**Adjusting share of B replaced by Ga to reach a target density in BN (P-6m2)**

The aim is to find the share of B replaced by Ga at which the density of BN (P-6m2) reaches 2.9 g/cm³, within 0.1 g/cm³, using rev-vdW-DF2 calculations in VASP. We can run the calculations at 0, 16.7, 50, 83.3 and 100 %, and at no other settings.

The first run, at 50 %, gives 4.0 g/cm³. The result lies above the target. To find out which way to move, a second run is made at 83.3 %, giving 4.8 g/cm³. Next, 0 % is chosen as the setting nearest to 4 %, where a straight line through the last two runs meets the target. It gives 2.3 g/cm³. Using a straight line through the two latest results gives about 20 %, and the run at 16.7 %, the nearest setting, gives 3.0 g/cm³. Here the result falls within the tolerance around the target 2.9 g/cm³, and the search ends.